## Choosing the share of Li replaced by Na at which Li8HfO6 (R-3) attains a required transverse speed of sound

At which share of Li replaced by Na does the transverse speed of sound of Li8HfO6 (R-3) reach 3.273 km/s, to within 0.030 km/s? Calculations with SevenNet-0 in SevenNet 0.13.0 are used to find out. A run may be requested at 12.5, 62.5, 75 and 100 %, but not at any other setting.

We begin at 62.5 %, which gives 3.079 km/s.

The value is too low. A single run cannot tell us in which direction to move, so we try 100 % next, which gives 2.657 km/s.

The last step went the wrong way, so the next run is at 12.5 %, on the other side. It gives 3.259 km/s.

That is close enough to the target to count, and the search ends here.

For reference, the runs are gathered below in the sequence in which they were performed.

| share replaced (%) | transverse speed of sound (km/s) |
|---|---|
| 62.5 | 3.079 |
| 100 | 2.657 |
| 12.5 | 3.259 |